We seek the biaxial strain in the (001) plane at which GaBP2 (P-4m2) attains a phonon-limited hole mobility at 300 K in the strained plane of 563.25 cm²/(V s) to within 3.00 cm²/(V s), determining it through PBEsol calculations in Quantum ESPRESSO. Mobilities combine HSE06 bands (VASP) with GGA electron–phonon couplings (Quantum ESPRESSO). Calculations are available only at 0, +1, +2 and +3 %, so the answer has to be drawn from these settings.

At 0 %, the initial calculation yields 589.20 cm²/(V s). A value that is too high at the very end of the range leaves only the settings on one side to be tried, and the search accordingly moved to +1 %, where the result was 583.10 cm²/(V s). Moving in the right direction without yet reaching the target, the search proceeds to +2 %, where the result is 563.93 cm²/(V s). This value is within the tolerance of the target, so no further runs were needed, and the search was complete after three runs.